### Selection of a crystal by formation energy from crystals of space group I-42m

Among 9 crystals of space group I-42m, one with a formation energy of -2.60 eV/atom, within 0.10 eV/atom, was sought. Candidates were calculated one after another with PBEsol in VASP 6.6.1.

For reference, the candidates' volumes per atom from earlier calculations were as follows.

| candidate | volume per atom (Å³) |
|---|---|
| GaCu2AgTe4 | 26.808 |
| LiMg2AlSe4 | 24.601 |
| ScZr2AgO6 | 12.422 |
| Cu2HgSnO4 | 13.697 |
| SrAl2SnO6 | 10.323 |
| Zr3GeO8 | 10.875 |
| Cu3BiTe4 | 27.867 |
| CaLi2SiO4 | 10.200 |
| BeAg2GeS4 | 19.185 |

Earlier data on crystals of space group I-42m linked a larger volume per atom with a higher formation energy in most cases. This relation, limited to crystals of space group I-42m, directed the search.

1. The first calculation, for GaCu2AgTe4, returned -0.11 eV/atom.
2. Since the value exceeded the target, Cu2HgSnO4 was chosen for its smaller volume per atom of 13.697 Å³. Its result was -0.68 eV/atom.
3. Above target, so the search moved to a smaller volume per atom: CaLi2SiO4 (10.200 Å³) gave -2.78 eV/atom.
4. Linear estimate of the volume per atom at the target: about 10.500 Å³. Nearest remaining candidate: SrAl2SnO6 (10.323 Å³). Result: -2.58 eV/atom.

After four runs, SrAl2SnO6 gave -2.58 eV/atom, meeting the target of -2.60 eV/atom.